Choosing the pressure that gives Al4As3N (Amm2) its target mean nearest-neighbour distance

Problem: at which pressure does the mean nearest-neighbour distance of Al4As3N (Amm2) reach 2.1505 Å, to within 0.0020 Å? This is answered by calculations with PBEsol in VASP. The available settings are 0, 2, 4, 6 and 8 GPa. Runs cannot be performed anywhere else.

At 2 GPa the result is 2.1736 Å. The value so far is too high. Since pressure usually brings the atoms closer together, the next setting to try is 4 GPa, which gives 2.1610 Å. A straight line through the last two runs reaches the target at about 5.7 GPa. The nearest available setting is 6 GPa, which gives 2.1493 Å. That lies within the tolerance, and the search is complete after three runs.

All the runs mentioned so far are given in the table below, in the order of calculation.

```json
[
  {"pressure (GPa)": 2, "mean nearest-neighbour distance (Å)": 2.1736},
  {"pressure (GPa)": 4, "mean nearest-neighbour distance (Å)": 2.1610},
  {"pressure (GPa)": 6, "mean nearest-neighbour distance (Å)": 2.1493}
]
```